### Which of the point defects in crystals that contain sulfur has the wanted change in volume per atom

Target: a change in volume per atom of 1.226 %, within 0.200 %. The candidates are 11 point defects in crystals that contain sulfur. We run optB88-vdW calculations in CP2K, one crystal after another. The table below shows the distance to the site's neighbours for each candidate. These values come from earlier calculations.

```
candidate	crystal structure	defect	mean distance to neighbours (Å)
ReSnS4	P-6m2	I-doped, cell of 24 atoms	2.88
WMoSe3S	P3m1	Br-doped, cell of 36 atoms	2.68
WS2	P6_3/mmc	Lu-doped, cell of 24 atoms	2.55
NbMoS4	P-6m2	Re-doped, +3% biaxial strain in the (0001) plane, cell of 24 atoms	2.43
NbWTe2S2	P-6m2	Re-doped, cell of 24 atoms	2.45
Se5S	P1	10% Sb	2.72
Pt4Se7S	Pm	7.14% As	2.55
HfTiSn2S8	Cm	Bi-doped, cell of 24 atoms	2.73
W2Te3S	Pm	25% Sb	2.73
Zr2Hf3Te5S5	P3m1	16.7% Sc	2.56
Sn2TeS3	P3m1	Cl-doped, cell of 24 atoms	2.88
```

We pick candidates using earlier results for point defects in crystals that contain sulfur. In that group, distances to the site's neighbours and changes in volume per atom mostly rise together.

We start with Pt4Se7S with 7.14% As. The result is −2.038 %. Too low. We move to a larger distance to the site's neighbours and try I-doped ReSnS4 (2.88 Å). The result is 3.766 %. Since the value is too high, we look for a smaller distance to the site's neighbours. Br-doped WMoSe3S has 2.68 Å. It gives −0.173 %. This is too low. So we pick a crystal with a larger distance to the site's neighbours: Bi-doped HfTiSn2S8, at 2.73 Å. It gives 1.511 %. Drawing a straight line through the last two results gives a distance to the site's neighbours of about 2.72 Å. We pick Se5S with 10% Sb, whose distance to the site's neighbours of 2.72 Å is closest. It gives 1.132 %. This crystal meets the target of 1.226 % within the tolerance. We stop here, after five runs.